Target: a density of 7.39 g/cm³ for ZrHf2TiO8 (Pm), within 0.02 g/cm³. Setting varied: biaxial strain in the (001) plane. Each run is calculated with MACE-MPA-0 in MACE 0.3.16. Runs are available only at the following settings: -3, -1.5, 0, +1.5 and +3 %.

The first run, at 0 %, gives 7.46 g/cm³. The current value is too high. Since stretching a crystal usually lowers its density, the next run uses +1.5 %, which gives 7.38 g/cm³.

With this result inside the tolerance, the workflow finishes after two runs. Between the runs, interpolation gives about +1.31 % for exactly 7.39 g/cm³.